# Finding the biaxial strain in the plane normal to [001] that gives ZrSe2 (CdI2 type) the wanted shortest interatomic distance

This page tracks a search: what biaxial strain in the plane normal to [001] brings the shortest interatomic distance of ZrSe2 (CdI2 type) to 2.68 Å, to within 0.01 Å? The calculations use PBEsol in the unnamed plane-wave code. Only -3.7, 0, +0.59 and +3.21 % are available as settings for the runs.

The first run, at 0 %, gives 2.65 Å. The current value is too low. Physics tells us that stretching a crystal usually moves its atoms apart. On that basis we pick +0.59 % next and get 2.66 Å. Since the last step helps but is too small, we go on to +3.21 % and obtain 2.68 Å. That hits the target. The search ends at +3.21 % with 2.68 Å, after three runs.